Target: substitution energy of -4.778 eV, tolerance 0.400 eV, among 10 phosphorus-doped crystals. Substitution energy is computed per candidate, using PBEsol in the unnamed plane-wave code. Change in volume per atom of the candidates, from earlier calculations:

```
candidate   crystal structure                                                             defect  change in volume (%)
LaRh3B                  Pm-3m                                          P-doped, cell of 40 atoms                  2.00
Y2CS                     R-3m                                          P-doped, cell of 28 atoms                  2.31
Hf6O                    P-31c                                          P-doped, cell of 42 atoms                  2.12
Ca2Ga2O5                 Ima2                                          P-doped, cell of 36 atoms                  6.30
Zn2CuAs2O8                P-1                                          P-doped, cell of 26 atoms                 -2.02
Ag3SeNO3                  R3c                                          P-doped, cell of 32 atoms                 -2.47
SrCa4O5                  C2/m                                          P-doped, cell of 30 atoms                  4.97
InN               zinc blende                                          P-doped, cell of 32 atoms                  3.17
Si2Ge2SnC                P3m1  P-doped, −2% biaxial strain in the (0001) plane, cell of 24 atoms                 -0.42
Y2Ti2O7                 Fd-3m                                          P-doped, cell of 44 atoms                  4.71
```

For phosphorus-doped crystals, a larger change in volume per atom has mostly gone with a higher substitution energy in earlier results. That trend steers the selection. The first crystal calculated is P-doped InN, with a substitution energy of 0.478 eV. This is too high, so a crystal with a smaller change in volume per atom comes next: P-doped Si2Ge2SnC, whose change in volume per atom is -0.42 %. It gives 0.009 eV. The result is above target, so P-doped Ag3SeNO3, with a smaller change in volume per atom of -2.47 %, is next. It gives -5.034 eV. Match found after three runs: this is the crystal that was sought.